**Going through iron-doped crystals to match a change in volume per atom**

Here we have 12 iron-doped crystals, and we want the one whose change in volume per atom is 0.6 %, give or take 0.1 %. The change in volume per atom of each candidate gets calculated with MACE-MPA-0+D3(BJ) in MACE, one after the other. Here is the distance to the site's neighbours for every candidate, taken from earlier calculations:

```
candidate   crystal structure                      defect  mean distance to neighbours (Å)
W2SeS3                   C2/m  Fe-doped, cell of 24 atoms                             2.36
Al3BN4                 Cmc2_1  Fe-doped, cell of 48 atoms                             1.96
MnO2                   P4_2nm  Fe-doped, cell of 36 atoms                             1.93
Al4C3                    R-3m  Fe-doped, cell of 49 atoms                             1.87
W2Mo2Se5S3               P3m1  Fe-doped, cell of 36 atoms                             2.36
ZnSiO3                    R-3  Fe-doped, cell of 40 atoms                             1.94
WMoSeS3                  P3m1  Fe-doped, cell of 24 atoms                             2.29
GaAs              zinc blende  Fe-doped, cell of 32 atoms                             2.37
Mo2SeS3                 P-6m2  Fe-doped, cell of 36 atoms                             2.35
WS2                  P6_3/mmc  Fe-doped, cell of 24 atoms                             2.30
Ga3In2As4P                R3m  Fe-doped, cell of 30 atoms                             2.39
Al2Ga3As5                 R3m  Fe-doped, cell of 30 atoms                             2.37
```

Because earlier results for iron-doped crystals show a larger distance to the site's neighbours mostly paired with a smaller change in volume per atom, the distance to the site's neighbours guides which candidate to try.

We start with Fe-doped Al3BN4, whose change in volume per atom comes out as 0.0 %. Below the target. Next is Fe-doped MnO2, whose distance to the site's neighbours is smaller at 1.93 Å, giving 0.6 %. That matches 0.6 %, so the search ends here after two runs.